Which strain along [110] under uniaxial stress sets the transverse strain of Hf2TiSiO8 (I-4m2) to a given value

For Hf2TiSiO8 (I-4m2), I searched for the strain along [110] under uniaxial stress that gives a transverse strain of −0.410 % within 0.090 %, using AM05 in VASP 6.6.1. Only -2.4, -1.2, +1.2 and +2.4 % can be run, and nothing in between.

I began at +2.4 % and got −0.869 %.

The value so far is too low. Since a crystal that is stretched in one direction usually shrinks across it, the next setting to try is +1.2 %, which gives −0.438 %.

That is within the tolerance of the target, so the search stops here after two runs.